## Searching crystals that contain zirconium for a given elastic constant C11

Among 12 crystals that contain zirconium, one is sought whose elastic constant C11 is 172.74 GPa, within 10.00 GPa. Each candidate is calculated in turn, using PET-MAD-S 1.6 in UPET 0.3.1. The table below lists the formation energy of each candidate. These values come from earlier calculations.

| candidate | structure | formation energy (eV/atom) |
|---|---|---|
| MgZrN2 | P3m1 | −1.550 |
| ZrOs | CsCl type | −0.625 |
| Zr2Hf2C3N | R3m | −1.358 |
| Zr3C2 | P6_3/mmc | −0.810 |
| Zr3HfNb4N8 | P-6m2 | −1.658 |
| Zr10AlGaPb6 | P-31m | −0.496 |
| Zr3CN2 | P-3m1 | −1.719 |
| ZrHfN2 | P4/nmm | −1.949 |
| Zr2HfTa2N5 | R-3m | −1.579 |
| ZrSnS4 | P-4m2 | −0.930 |
| Zr5C2N3 | R-3m | −1.666 |
| ZrHf2AsC | R3m | −0.787 |

The choice is guided by earlier results. For crystals that contain zirconium, those with a higher formation energy mostly show a lower elastic constant C11. The first candidate is Zr2Hf2C3N. Its elastic constant C11 comes out as 428.00 GPa. The value is too high. So the search moves to a higher formation energy. The next candidate is Zr10AlGaPb6 (−0.496 eV/atom), which gives 178.57 GPa. This is the crystal that was looked for. The search ends here.